Target: a density of 7.97 g/cm³ for DyAs (rock salt), within 0.01 g/cm³. The setting varied is strain along [001] under uniaxial stress, and each run is carried out with SevenNet-l3i5 in SevenNet. The permitted settings are fixed at -3, -2, -1 and 0 %, and no other values can be requested.

Starting at −1 % gives a value of 8.02 g/cm³. Because stretching a crystal usually lowers its density and the current value is too high, the workflow selects 0 % as the next setting. It returns 7.97 g/cm³. This lies within the tolerance, so the search ends.